I look for the biaxial strain in the (0001) plane that gives Pb5Te2Se3 (R-3m) a band gap of 0.179 eV, within 0.020 eV. Method: rev-vdW-DF2, run in CP2K 2026.2. My choice is limited to -2.4, -1.6, -0.8 and 0 %.

I start at 0 %. It gives 0.524 eV. Since the first run sat at an extreme setting and gave too high a value, only one direction is left to search. The next run used -0.8 %. It gave 0.424 eV. A straight line through the last two runs reaches the target at about -2.76 %. The nearest setting available is -2.4 %, which gives 0.172 eV. This result is within the tolerance, so no further runs are needed.